Here the task was to find, among 11 crystals that contain calcium, a crystal with a volume per atom of 14.3 Å³ (tolerance 0.5 Å³). We worked through them one by one with PBEsol calculations in GPAW 26.7.0. The mean atomic mass of every candidate was already known and was listed as follows.

| candidate | structure | mean atomic mass (u) |
|---|---|---|
| CaNi2Si2 | I4/mmm | 42.73 |
| Ca2WTeO8 | I-4 | 43.30 |
| CaHfSO2 | P4/mmm | 56.53 |
| CaScFe4 | F-43m | 51.40 |
| SrCaScReO6 | F-43m | 45.49 |
| CaZnO2 | P-4m2 | 34.36 |
| CaTiSnPbO6 | F-43m | 50.98 |
| Ca3BiP | Pm-3m | 72.04 |
| Ca4Sb2O | I4/mmm | 59.98 |
| CaTiSiO5 | C2/c | 24.50 |
| CaMn2Ge2 | I4/mmm | 59.04 |

Earlier work on crystals that contain calcium had shown that a higher mean atomic mass mostly meant a larger volume per atom, so we chose accordingly. First up was Ca2WTeO8. Its volume per atom was 12.8 Å³. To bring the value up, the next pick had a higher mean atomic mass. It was SrCaScReO6, whose mean atomic mass was 45.49 u, and the result was 12.5 Å³. This time the rule of thumb failed. SrCaScReO6 took us further from the target, so the mean atomic mass was not all that counted. We kept going. With the result below the target, we chose CaTiSnPbO6, which had a higher mean atomic mass at 50.98 u, and got 12.5 Å³. With the result below the target, we chose CaHfSO2, which had a higher mean atomic mass at 56.53 u, and got 16.8 Å³. Joining the last two results with a straight line, we put the target at a mean atomic mass of roughly 53.30 u. We took CaScFe4, the closest one left at 51.40 u, and got 14.2 Å³. That result met the target, and we were done after five runs.